The target was an electron affinity of 4.42 eV, with a tolerance of 0.07 eV, and the candidates were 10 films that contain aluminium. Each run used rSCAN in VASP 6.6.1 and covered a single candidate. The calculations started from structures that had been relaxed with PBE.

Each candidate's band gap had been calculated earlier. The values were as follows.

```
candidate        crystal structure                     film  band gap (eV)
AlGaPN(11-20)                 P3m1                    5.3 Å           1.28
Al5As2P3(11-20)                R3m                    7.9 Å           1.59
GaAl3N4(11-20)                P3m1                    7.9 Å           2.74
AlP(11-20)                wurtzite                    3.9 Å           2.53
Al3SbAs2(100)                I-4m2                    6.3 Å           0.15
TaAlO4(110)                 I4_1md                    9.2 Å           3.49
GaAlN2(11-20)                  R3m                    7.9 Å           2.19
Al2InAs2P(100)                Imm2                    8.2 Å           1.52
AlAs(110)                        –  10 Å, As at the surface           1.11
Al3PN2(110)                 Cmc2_1                   15.1 Å           2.82
```

The choice was guided by earlier results for films that contain aluminium: among them, a larger band gap mostly came with a smaller electron affinity.

The first candidate was Al5As2P3(11-20), whose electron affinity came out as 4.32 eV. The value lay below the target, so the search moved to a smaller band gap. For Al2InAs2P(100), with 1.52 eV, the calculation gave 4.11 eV. The rule of thumb failed for Al2InAs2P(100), whose result moved away from the target. Since band gap evidently did not settle the matter alone, we carried on. Since the value was below the target, the search moved to a smaller band gap with AlAs(110), at 1.11 eV, which gave 4.55 eV. Treating the last two results as lying on a straight line suggested a band gap of about 1.23 eV, so AlGaPN(11-20), with 1.28 eV, was calculated next, yielding 4.44 eV. With the value inside the tolerance around the target of 4.42 eV, this crystal was the answer, found after four runs.